## Searching crystals that contain boron for a chosen band gap

Which of these 14 crystals that contain boron reaches a band gap of 1.036 eV? A miss of up to 0.100 eV is allowed. We compute the band gap of one candidate after another, using r2SCAN+D3(BJ) in GPAW 26.7.0.

Each candidate's formation energy is already known from earlier work. Here they are.

| candidate | structure | formation energy (eV/atom) |
|---|---|---|
| In2BSb2As | P3m1 | 0.108 |
| InB3As2N2 | Imm2 | 0.273 |
| Al3BN4 | P-43m | -1.334 |
| InB3PN3 | Pmm2 | -0.127 |
| B4AsPN2 | P1 | -0.260 |
| AlB4As2N3 | Cm | -0.360 |
| AlB4P2N3 | Cm | -0.544 |
| B8P3N5 | P3m1 | -0.386 |
| Na3BSe3 | C2/c | -0.976 |
| InB7N8 | Cm | -0.940 |
| In2B2PN3 | P3m1 | 0.287 |
| Ga3BP4 | P-43m | -0.357 |
| B2PN | Cmm2 | -0.282 |
| B4PN3 | R-3m | -0.803 |

Earlier work on crystals that contain boron helps here. In those crystals, the band gap mostly falls as the formation energy rises. So we pick candidates accordingly.

The first candidate is Al3BN4. Its band gap comes out at 4.021 eV. The result is above the target. We move to B4AsPN2, with a higher formation energy of -0.260 eV/atom. Its result is 0.000 eV. The last two results, joined by a straight line, point to a formation energy of roughly -0.537 eV/atom. Next: AlB4P2N3 (-0.544 eV/atom), result 1.058 eV. So this crystal is the one sought. We stop here.